Dependence of the ionisation energy of InAgSe2 (I-42d) on the thickness of a film with (110) faces and choice of a working point

At which thickness of a film with (110) faces does the ionisation energy of InAgSe2 (I-42d) reach 5.891 eV, within 0.005 eV? This is answered by calculations with r2SCAN in GPAW 26.7.0. Calculations are available only at the following settings: 4.3, 6.4, 8.6 and 10.7 Å.

At 8.6 Å, the starting point, the calculation gives 5.881 eV. This is too low. One run does not show which way to move, so a second run is made at 6.4 Å. It gives 5.894 eV. This value satisfies the tolerance, so the protocol stops at this point.